Which of 9 crystals of space group I-4 has a band gap of 1.19 eV, within 0.20 eV? I calculate the band gap with PBEsol in VASP 6.6.1, one candidate at a time. Before starting, I list the mean nearest-neighbour distance of the candidates, which earlier calculations have already provided.

```
candidate   mean nearest-neighbour distance (Å)
MgCd4S5                                    2.49
GaNO4                                      1.46
Ca2SiSnP4                                  2.42
GaInHgSe4                                  2.49
BNO4                                       1.40
MgCdSi2As4                                 2.43
GaInSb2N4                                  2.08
TiHg2Se4                                   2.48
AlNO4                                      1.44
```

I choose the candidates using a trend from earlier results: among crystals of space group I-4, the band gap is mostly smaller where the mean nearest-neighbour distance is larger.

The first candidate is GaInHgSe4, and its band gap comes out as 0.71 eV. This is too low, so I take a crystal with a smaller mean nearest-neighbour distance next: Ca2SiSnP4, whose mean nearest-neighbour distance is 2.42 Å. It gives 1.17 eV. It matches the target of 1.19 eV within the tolerance, so this is the crystal I was looking for.